**Finding the biaxial strain in the (100) plane at which ScCrMo2 (P2/m) reaches a wanted volume per atom**

Using VASP with PBEsol, we search for the biaxial strain in the (100) plane at which the volume per atom of ScCrMo2 (P2/m) equals 15.32 Å³, allowing 0.03 Å³. Runs can be performed at -2, -1, 0, +1 and +2 %, but not at any intermediate setting.

The first calculation, at 0 %, yields 15.20 Å³. Given that stretching a crystal usually gives it more volume, we step from a result that is too low to +2 %. There we find 15.48 Å³. A straight line through the last two runs reaches the target at about +0.9 %. The nearest available setting, +1 %, gives 15.34 Å³. This lies within the tolerance, which completes the search.